Which of 9 crystals of space group I-43d that contain bismuth comes to a formation energy of -0.58 eV/atom, within 0.01 eV/atom, was determined through successive PBE calculations in VASP, one candidate per run. The candidates are listed below together with their known mean atomic masses.

```
candidate  mean atomic mass (u)
Nd3Ni3Bi4                   144
La3Ni3Bi4                   143
Lu3Co3Bi4                   154
Tm3Co3Bi4                   152
Pr3Ni3Bi4                   143
Si3Bi4O12                    59
Tb3Ni3Bi4                   149
Nd3Co3Bi4                   145
Er3Co3Bi4                   151
```

The choice was guided by earlier results for crystals of space group I-43d that contain bismuth, in which a higher mean atomic mass usually accompanied a higher formation energy.

Starting with Tm3Co3Bi4, the calculation gives a formation energy of -0.31 eV/atom. As the value is above the target, La3Ni3Bi4 is chosen next for its lower mean atomic mass of 143 u, and it gives -0.65 eV/atom. The straight line connecting the two most recent results reaches the target at a mean atomic mass of about 145 u, so Nd3Co3Bi4, with 145 u, is calculated next. It gives -0.37 eV/atom. Too high a value calls for a lower mean atomic mass, so Nd3Ni3Bi4, with 144 u, follows and gives -0.59 eV/atom. This crystal is therefore the one that was sought, and the search ended there.